The question for BaSrTi2O6 (R3m) is at which biaxial strain in the (0001) plane its band gap reaches 2.11 eV, within 0.01 eV. We answer it with PW91 calculations in SIESTA. We did not relax the structures in this step. That had already been done with PBEsol. The choice is restricted to the settings we can actually run, which are -0.75, 0, +0.75 and +1.5 %.

Our first run is at +0.75 %. It comes out at 2.16 eV.

Since the result is too high and a single run gives no direction, we add a run at 0 %, which gives 2.11 eV. Good enough: it is inside the tolerance band around 2.11 eV, so no further runs are needed.